Our aim is to find the biaxial strain in the (001) plane at which C (diamond) has an in-plane stress of 11.474 GPa, within 2.000 GPa. To this end we carry out a series of PBEsol calculations in GPAW 26.7.0. The calculations, however, can be carried out only at -2, -1, +1 and +2 %, so any answer has to come from among these settings.

We begin at +2 %, where the calculation yields 21.893 GPa. To correct a value that is too high, we use the fact that more stretching needs more tensile stress. It points to -1 % as the next setting, for which we find -12.265 GPa. The straight line through the two most recent runs crosses the target at about +1.1 %. Taking the closest available setting, +1 %, we find 11.351 GPa. This meets the target of 11.474 GPa within the tolerance, which brings the search to an end.